**Selecting from crystals that contain lutetium by band gap**

Which of 12 crystals that contain lutetium has a band gap of 1.99 eV, within 0.10 eV? The band gap is calculated for one candidate at a time with PBE in the unnamed code. For each candidate, the table gives the known mean atomic mass.

```json
[
  {"candidate": "LaLuO3", "structure": "P3m1", "mean atomic mass (u)": 72.4},
  {"candidate": "Lu4Se3S", "structure": "Pm-3m", "mean atomic mass (u)": 121.1},
  {"candidate": "CsLuAg8Sb4", "structure": "C2/m", "mean atomic mass (u)": 118.4},
  {"candidate": "La2LuScO6", "structure": "P3m1", "mean atomic mass (u)": 59.4},
  {"candidate": "NaLuSeS", "structure": "I4_1md", "mean atomic mass (u)": 77.2},
  {"candidate": "ErLu", "structure": "WC type", "mean atomic mass (u)": 171.1},
  {"candidate": "Lu2TaPO8", "structure": "Cm", "mean atomic mass (u)": 57.5},
  {"candidate": "LuAg2", "structure": "I4/mmm", "mean atomic mass (u)": 130.2},
  {"candidate": "LuYSe2F2", "structure": "R-3m", "mean atomic mass (u)": 76.6},
  {"candidate": "BaLiLuTeO6", "structure": "F-43m", "mean atomic mass (u)": 54.3},
  {"candidate": "LuYO3", "structure": "R-3c", "mean atomic mass (u)": 62.4},
  {"candidate": "Lu3Sc5S", "structure": "P-62m", "mean atomic mass (u)": 86.9}
]
```

Among crystals that contain lutetium, a higher mean atomic mass has mostly gone with a smaller band gap in earlier results, and the search uses this as a guide.

The first candidate is ErLu, with a band gap of 0.00 eV. Too low. Moving to a lower mean atomic mass, the next choice is LuAg2 (130.2 u), which yields 0.00 eV. This is too low, so a crystal with a lower mean atomic mass comes next: Lu3Sc5S, whose mean atomic mass is 86.9 u. It gives 0.00 eV. For Lu2TaPO8, chosen for its lower mean atomic mass of 57.5 u after a result that was too low, the calculation gives 2.92 eV. A straight line through the last two results puts the target at a mean atomic mass of about 66.9 u. Of the candidates left, LuYO3 comes nearest (62.4 u), and it gives 3.13 eV. With LuYO3, the result moved away from the target, so factors other than the mean atomic mass play a part. The search goes on. The next candidate, NaLuSeS, has a higher mean atomic mass (77.2 u), as the last result was too high. It gives 1.97 eV. That is close enough to 1.99 eV, so the search stops after six runs.